Candidates among crystals that contain aluminium with a prescribed Young's modulus

To find a crystal with a Young's modulus of 144 GPa (tolerance 10 GPa) among 14 crystals that contain aluminium, we calculated candidates individually with PBEsol in VASP 6.6.1.

For each candidate, the table below lists the volume per atom from earlier calculations.

| candidate | structure | volume per atom (Å³) |
|---|---|---|
| NaAlGe | half-Heusler | 20.94 |
| NaLi3Al4O8 | C2 | 11.07 |
| AlBAsN | Pmc2_1 | 12.38 |
| Al3InB2N6 | P1 | 9.34 |
| Al2GaAs2P | I-4m2 | 22.00 |
| Al4GeO8 | C2/m | 9.97 |
| AlGa2Cu3O6 | C2/m | 10.60 |
| Ti2AlCu | Pmmm | 14.71 |
| YAlIn2N4 | Cmmm | 11.91 |
| Al2Se2S | Imm2 | 23.65 |
| LiAl2Ru | Heusler | 13.36 |
| HfAlB4 | Pmmm | 9.10 |
| Al6Sb2AsP3 | P3m1 | 23.61 |
| Zn2Al3InO8 | R-3m | 10.28 |

Guided by earlier results for crystals that contain aluminium, candidates were chosen on the basis that a larger volume per atom mostly goes with a lower Young's modulus among them.

With AlBAsN as the first candidate, the Young's modulus is 176 GPa.

Next, Ti2AlCu was chosen for its larger volume per atom of 14.71 Å³, since the previous value was too high. It yields 148 GPa.

No other candidates were needed, because this crystal meets the target of 144 GPa within the tolerance.